For Cs2LiVO4 (Cmc2_1), we search for the biaxial strain in the (001) plane that brings the mean nearest-neighbour distance to 2.0618 Å, allowing a deviation of 0.0007 Å. All runs use PBEsol in VASP. Only the following settings are available for runs: -2, -1, 0, +1 and +2 %.

The first run, at 0 %, gives 2.0731 Å.

Our current result is too high. We know that stretching a crystal usually moves its atoms apart, and this tells us to move to −1 %. There the value is 2.0710 Å.

Still short of the target, we go on in the same direction to −2 %, which yields 2.0620 Å.

The value falls within the tolerance, so no further runs are needed. In all, the search took three runs.